Searching among crystals that contain molybdenum for a target transverse speed of sound

We search 15 crystals that contain molybdenum for one with a transverse speed of sound of 4.4 km/s to within 0.1 km/s. Candidates are calculated one after another using PET-OMat-S in UPET 0.3.1. For each candidate, the volume per atom from earlier calculations is given in the table below.

| candidate | structure | volume per atom (Å³) |
|---|---|---|
| Ta2WMoP4 | P3m1 | 15.2 |
| Nb2MoSi6 | Immm | 14.4 |
| NbWMoC3 | Amm2 | 10.9 |
| Ti3Al8Mo | Imm2 | 15.7 |
| CrMoAs4 | P2/m | 18.3 |
| Cu5RhMo2 | Amm2 | 13.2 |
| Nb5Mo3 | R32 | 17.7 |
| CrMoSb4 | P2 | 23.4 |
| CrMoN2 | P-3m1 | 9.3 |
| ZrNbMoC2 | R3m | 13.3 |
| TaMo3N4 | P-3m1 | 10.3 |
| HfTiMo2Si4 | C2/m | 15.5 |
| ReMoO6 | P4mm | 13.9 |
| Rb4MoSe2S2 | Cmm2 | 36.4 |
| CdMoSnO6 | P312 | 13.3 |

Among crystals that contain molybdenum, a larger volume per atom has mostly gone together with a lower transverse speed of sound in earlier results, and the choice of candidates is guided by this.

Starting with Cu5RhMo2, we obtain a transverse speed of sound of 2.1 km/s.

The value falls short of the target, so we turn to a smaller volume per atom and calculate CrMoN2 (9.3 Å³), which yields 4.8 km/s.

From the last two results, a linear estimate suggests a volume per atom of about 9.9 Å³. We therefore calculate TaMo3N4, whose volume per atom of 10.3 Å³ is the closest left, and obtain 4.4 km/s.

No further crystals need to be examined, since this one meets the target within the tolerance.